Finding the biaxial strain in the (001) plane that gives Ba2ZrSnO6 (P4/mmm) a target minimum direct gap

We look for the biaxial strain in the (001) plane at which Ba2ZrSnO6 (P4/mmm) has a minimum direct gap of 2.715 eV, within 0.020 eV, and run PBEsol calculations in Quantum ESPRESSO to find it. Runs exist only at the following settings: -2.4, -1.2, 0, +1.2 and +2.4 %.

The search begins at 0 %, which gives 2.598 eV. The value lies below the target. A single run cannot tell the direction, so we try +2.4 % next and obtain 2.412 eV.

The last two runs, joined by a straight line, point to about -1.5 %. The closest available setting, -1.2 %, gives 2.681 eV. The direction is right but the step is too small. A run further on, at -2.4 %, gives 2.757 eV. The search ends without a match. The target of 2.715 eV lies between the results for the neighbouring settings -2.4 % and -1.2 %, yet both miss the tolerance. Of the two, -1.2 % comes closest with 2.681 eV. Linear interpolation puts the target at roughly -1.7 %.